Strain along [1-100] under uniaxial stress as a control on the minimum direct gap of Al2O3 (R-3c)

At which strain along [1-100] under uniaxial stress does the minimum direct gap of Al2O3 (R-3c) come to 8.064 eV, within 0.006 eV? We answer this with mBJ calculations in VASP. The structures come from a prior relaxation with r2SCAN. Runs are available at -1.6, -0.8, 0, +0.8 and +1.6 % and at no other setting.

At 0 %, the first calculation yields 7.992 eV. The first value falls below the target, and a single run leaves the direction open. A run at +1.6 % gives 7.816 eV. A straight line through the last two runs reaches the target at about −0.65 %. The nearest available setting, −0.8 %, gives 8.068 eV. The result lies within the tolerance, which ends the search after three runs.